Finding the pressure that gives H3C8N2O2 (P2_1) a wanted lattice parameter c

At which pressure does the lattice parameter c of H3C8N2O2 (P2_1) reach 19.054 Å, within 0.060 Å? This is answered with rVV10 calculations in the unnamed code. Possible runs are restricted to the settings 0, 1.5, 3 and 6 GPa.

Run 1 is at 1.5 GPa. It gives 19.710 Å. Current value: too high. Because pressure usually shortens the lattice parameters, the search moves toward 3 GPa. Result: 19.451 Å. Drawing a straight line through the last two points puts the target near 5.3 GPa. We run at 6 GPa, the closest setting, and get 19.018 Å. With this, the target 19.054 Å is met within the tolerance. The search is complete.